The question here is at which biaxial strain in the (100) plane the in-plane stress of Ga2O3 (C2/m) reaches 5.6 GPa, within 0.6 GPa. I answered it with r2SCAN calculations in the unnamed plane-wave code. I could run the calculations only at the following settings: -2.4, -1.2, +1.2 and +2.4 %.

A first run at +1.2 % resulted in 3.0 GPa.

The last result was too low, and because more stretching needs more tensile stress, the following run used +2.4 %. It returned 5.8 GPa. With this value inside the tolerance, I ended the search, having made two runs.